Finding the strain along [0001] under uniaxial stress at which Zn3Cd2Se2S3 (R3m) reaches a given transverse strain

Which strain along [0001] under uniaxial stress gives Zn3Cd2Se2S3 (R3m) a transverse strain of -0.4 %, within 0.1 %? Runs with MACE-MPA-0+D3(BJ) in MACE 0.3.16 settle the question. Calculations are available only at the following settings: -3, -1.5, +1.5 and +3 %.

At -1.5 %, the first run yields 0.5 %. Because a crystal that is stretched in one direction usually shrinks across it and the value so far is too high, +1.5 % is the setting to try next. It gives -0.4 %. This is within the tolerance, which ends the search after two runs.